## Finding the strain along [001] under uniaxial stress that gives Sn (diamond) the wanted volume per atom

Here the target is a volume per atom of 36.482 Å³ for Sn (diamond), within 0.020 Å³, and the quantity we vary is the strain along [001] under uniaxial stress. Calculations are done with PBE in Quantum ESPRESSO. Keep in mind that calculations are available only at -1.6, -0.8, 0, +0.8 and +1.6 %, so the answer has to be one of these settings.

We start at +0.8 % and obtain 36.773 Å³. So far the result is too high. Recall that stretching a crystal usually gives it more volume. Following that, we try −0.8 % next and obtain 36.582 Å³. Drawing a straight line through the last two results, we expect the target at about −1.64 %. The nearest setting we can use is −1.6 %, and it gives 36.487 Å³. That is within the tolerance, which ends the search after three runs.